Calculations with PBEsol (VASP 6.6.1) are used to find the biaxial strain in the (001) plane that brings the density of AlGaO3 (Cm) to 4.778 g/cm³, within 0.010 g/cm³. Calculations are available only at the following settings: -2, -1, 0, +1 and +2 %.

The search starts at +1 %, giving 4.736 g/cm³.

The result so far is too low. Given that stretching a crystal usually lowers its density, 0 % is chosen next and yields 4.804 g/cm³.

No available setting reproduces 4.778 g/cm³ within the tolerance. The results for 0 % and +1 %, which are neighbours, lie on either side of it. Of the two, 0 % is closer, at 4.804 g/cm³. A linear estimate between them gives about +0.4 %.